For MoTe2 (P6_3/mmc), we search for the number of layers that yields an electron affinity of 4.19 eV, allowing a deviation of 0.01 eV. Each trial is a calculation with rev-vdW-DF2 in VASP. The calculations, however, can only be carried out at 1, 2, 3 and 4 layers, and at no other settings.

Starting at 3 layers, we obtain 4.16 eV. This is too low, and a single run does not tell us which way to move, so a second run is made at 4 layers. It gives 4.19 eV. That is within the tolerance around the target of 4.19 eV, which brings the search to an end.